### Looking through crystals that contain tin for the right volume per atom

The task here is to pick out, from 13 crystals that contain tin, one with a volume per atom of 21.4 Å³ to within 0.8 Å³. The volume per atom is calculated one crystal after another, using rev-vdW-DF2 in VASP. Each candidate's mean atomic mass is already available. The list:

| candidate | mean atomic mass (u) |
|---|---|
| SnI4 (P-43m) | 125.3 |
| ReSnTe4 (P2/m) | 135.9 |
| TiMoSnSe6 (P3m1) | 81.8 |
| TiSn2S6 (P-31m) | 53.1 |
| SnPb2I6 (P3m1) | 143.8 |
| TiSn2Se2S4 (P3m1) | 63.5 |
| GeSn3Se4S4 (P1) | 72.7 |
| SnPbI2Br2 (R3m) | 123.3 |
| ReSnSe2S2 (P2/m) | 87.8 |
| GeSn3S4 (Cm) | 69.6 |
| GaSnBiTe4 (R3m) | 129.7 |
| HfSn3Se5S3 (P3m1) | 85.5 |
| Nb3Ge2Sn3C4 (P3m1) | 69.0 |

Earlier results for crystals that contain tin show that those with a higher mean atomic mass mostly have a larger volume per atom as well. That guides which candidate to try.

1. Candidate 1 is ReSnTe4, with a volume per atom of 28.1 Å³.
2. The result is above the target, so the next candidate should have a lower mean atomic mass. SnI4 has 125.3 u and comes out at 44.7 Å³.
3. With SnI4, the result moved off target despite its mean atomic mass. The search goes on. As the value exceeds the target, the next candidate is chosen with a lower mean atomic mass. This is TiSn2S6 (53.1 u), which yields 21.9 Å³.

TiSn2S6 meets the target of 21.4 Å³ with 21.9 Å³, after three runs.